Target: a density of 1.58 g/cm³ for H11C16N3 (P-1), within 0.01 g/cm³, reached by adjusting the pressure. Method: rVV10, in the unnamed plane-wave code. The possible settings for a run are limited to 0, 1, 2 and 3 GPa, so the answer has to be found among these values.

A first calculation at 0 GPa returns 1.43 g/cm³. So far the result is too low. It is known that pressure raises the density. The search therefore continues with 2 GPa, and the calculation returns 1.58 g/cm³. With this the target of 1.58 g/cm³ is met within the tolerance, and the search is complete.